To find which of 9 crystals that contain germanium came to a volume per atom of 14.11 Å³, within 0.30 Å³, candidates were calculated singly in VASP 6.6.1 with MS-PBEl.

The following table gives the known mean atomic mass of each candidate.

```
candidate    structure  mean atomic mass (u)
AgGeBO4            I-4                    36
WMoSi2Ge2         Cmmm                    80
Cd4Ge3SnAs8         C2                    87
Ti2GeC        P6_3/mmc                    45
V6GeSn            Pm-3                    62
Ge3N4            I-43d                    39
TaWSi2Ge2         Cmmm                    94
Hf2GeN4          I-42d                    69
Si3Ge              R3m                    39
```

For crystals that contain germanium, earlier results indicated that the volume per atom was mostly larger where the mean atomic mass was higher. This rule guided the search.

1. For the first candidate, AgGeBO4, the result was 12.22 Å³.
2. A candidate with a higher mean atomic mass was needed because the result was too low. Ti2GeC, with 45 u, gave 13.33 Å³.
3. Since the value fell short of the target, the next candidate was V6GeSn, with a higher mean atomic mass of 62 u. Its result was 14.23 Å³.

The search ended here, since this was the crystal that had been sought.